# Finding the biaxial strain in the (001) plane that gives ZrO2 (I4_1/amd) a chosen birefringence

Using PBEsol in VASP 6.6.1, we vary the biaxial strain in the (001) plane for ZrO2 (I4_1/amd) until its birefringence comes to -0.035, within 0.001. We can run the calculations at -1.5, 0, +1.5 and +3 %, and at no other settings.

Starting at 0 %, we get -0.048.

The value is below the target. Since one run gives no direction, we try +3 % next, which gives -0.035. This is within the tolerance, so the search ends here.